Target: a volume per atom of 13.439 Å³ for FeNiS4 (P2/m), with a tolerance of 0.006 Å³. We vary the strain along [100] under uniaxial stress and calculate each case with LDA in VASP. The settings we can actually compute are -1, -0.5, 0, +0.5 and +1 %, and no others.

The first calculation is at 0 %, and it gives 13.453 Å³.

So far the result is too high. The physics helps here: stretching a crystal usually gives it more volume. Following that, we run -1 % and obtain 13.392 Å³.

Since -1 % and 0 % bracket the target, the next run is at -0.5 %, between them: 13.423 Å³.

The target 13.439 Å³ falls between the results for -0.5 % and 0 %, which sit next to each other in the list of settings. Both miss the tolerance. The best we can do is 0 %, with 13.453 Å³. Interpolating linearly, the target would be hit at about -0.23 %.